For ZrHfN2 (P-6m2), the lattice parameter a depends on the share of N replaced by C. The search seeks a lattice parameter a of 3.204 Å, within 0.002 Å. The calculations use UPET 0.3.1 with PET-OMat-S. Calculations are available only at 0, 5.56, 12.5 and 25 %.

The search starts at 5.56 %. This gives 3.180 Å. This is too low. One run does not show which way to go. A second run is made at 25 %. It gives 3.203 Å. This is within the tolerance, and the search ended.